The share of Hf replaced by Ti is sought at which the band gap of La2Hf2O7 (Fd-3m) reaches 4.3 eV, within 0.1 eV. This is answered by calculations with PBEsol in Quantum ESPRESSO. Runs are possible only at 0, 25, 50, 75 and 100 %.

The first run is made at 75 %. It gives 3.1 eV.

This result is too low. To find the direction, a second run is needed. At 50 %, it gives 3.2 eV.

The target is approached but not reached. A run further on, at 25 %, gives 3.4 eV.

The step went the right way. It fell short, so 0 % is taken next. It gives 4.3 eV.

This lies within the tolerance of the target. The search is finished after four runs.